Finding the pressure at which ScGaGe2S5 (P3m1) reaches a target density

Task: find the pressure that gave ScGaGe2S5 (P3m1) a density of 4.147 g/cm³, to within 0.020 g/cm³. The calculations were done with rev-vdW-DF2 in VASP. Only 0, 2, 4, 6 and 8 GPa were open to calculation, so the answer had to be chosen from among these values.

The search started with a run at 0 GPa, which gave 3.893 g/cm³. At this stage the value was too low. It is known that pressure raises the density. The search therefore continued with 2 GPa, and the result was 4.039 g/cm³. A straight line through the last two runs reached the target at about 3.5 GPa. The nearest available setting was 4 GPa, which gave 4.159 g/cm³. The result was close enough to 4.147 g/cm³, within the tolerance, and the search stopped here.

Each of the runs above appears in the table below, listed in the order of calculation.

| pressure (GPa) | density (g/cm³) |
|---|---|
| 0 | 3.893 |
| 2 | 4.039 |
| 4 | 4.159 |